**On the biaxial strain in the (0001) plane required for a given band gap of AlGaIn2P4 (R3m)**

Calculations with LAK, performed in VASP, are used to determine the biaxial strain in the (0001) plane at which AlGaIn2P4 (R3m) attains a band gap of 1.78 eV, to within 0.02 eV. Prior to these calculations, all structures were relaxed with r2SCAN. The set of settings at which calculations were possible is limited to -1.6, -0.8, 0, +0.8 and +1.6 %.

The first calculation, at 0 %, gives 1.70 eV. This falls below the target. A second calculation, at +0.8 %, is needed to determine the direction of change, and it gives 1.62 eV. On a linear estimate from the last two points, the target should be reached at roughly -0.80 %. At -0.8 %, the nearest setting available, the calculation gives 1.77 eV. This value meets the target of 1.78 eV within the tolerance, so no further runs are required.